Candidate by candidate, LDA calculations in VASP test 12 crystals of four elements for a density within 0.100 g/cm³ of 6.565 g/cm³.

Below, each candidate appears with its known mean atomic mass.

| candidate | structure | mean atomic mass (u) |
|---|---|---|
| Li2FeNi3O8 | R-3m | 26.7 |
| Al2InBAs4 | Pm | 59.9 |
| Li5GaTeN2 | P4/mmm | 28.9 |
| VCo2MoP4 | P-6m2 | 48.6 |
| CaGeH2O4 | I-42d | 22.3 |
| YScB2N4 | P2/m | 26.4 |
| Ba2SrSn3O9 | P-3m1 | 57.5 |
| Al2Ga3As2P3 | R3m | 50.6 |
| CdPbSeS | P-6m2 | 107.7 |
| Sr2NiWO6 | I4/m | 51.4 |
| SrGaGeH | P3m1 | 57.7 |
| Be2SiSnN4 | I-42m | 27.6 |

Earlier data on crystals of four elements suggest that the mean atomic mass and the density rise together: a higher mean atomic mass mostly comes with a higher density. The choice of candidates follows this.

We begin with Sr2NiWO6, which gives 7.311 g/cm³. To bring the value down, we try Li5GaTeN2, with a mean atomic mass of 28.9 u, which is lower. It returns 3.248 g/cm³. A linear estimate places the target at a mean atomic mass of about 47.3 u. The candidate nearest to that is VCo2MoP4, at 48.6 u, and it gives 6.521 g/cm³. This crystal fits the target, and the search finishes after three runs.